Identification of a crystal with a target band gap among crystals of space group Pm that contain phosphorus

Among 8 crystals of space group Pm that contain phosphorus, one is to be found whose band gap equals 1.28 eV within a tolerance of 0.05 eV. The candidates are calculated one after another, with PBE+D4 in CP2K 2026.2. The crystal structures had been relaxed with PBEsol before these calculations were made.

The following table gives the known mean atomic mass of every candidate.

```
candidate      mean atomic mass (u)
Al5Ga2InAs6P2                  56.3
Al3In3Sb5P                     88.8
GaIn5Sb3P3                     91.8
Al3InP4                        40.0
AlGaIn6P8                      64.6
Al3InAs3P                      56.4
GaIn5Sb3AsP2                   95.5
GaIn5Sb3As2P                   99.2
```

For crystals of space group Pm that contain phosphorus, earlier results indicate that the band gap is mostly smaller where the mean atomic mass is higher. This trend is used in choosing the next candidate.

Al3InP4 is calculated first. The result is 1.63 eV. As the result is too high, Al5Ga2InAs6P2 is taken next, its mean atomic mass of 56.3 u being higher. The calculation gives 1.29 eV. This result is within the tolerance of the target, so the search among the crystals is complete.